At what pressure does Ca3SbN (Pm-3m) arrive at a lattice parameter a of 4.714 Å, give or take 0.005 Å? The search below answers this with AM05 calculations in VASP 6.6.1. Because runs can only be performed at 0, 1.5, 3 and 4.5 GPa, the question comes down to choosing among these settings.

A first calculation at 0 GPa yields 4.817 Å. It is known that pressure usually shortens the lattice parameters. Since the value found so far is too high, the search shifts accordingly to 3 GPa, where the result is 4.745 Å. Fitting a straight line to the last two points puts the target near 4.3 GPa. At 4.5 GPa, the nearest setting available, the result is 4.714 Å. This result is close enough to the target of 4.714 Å, and the search stops.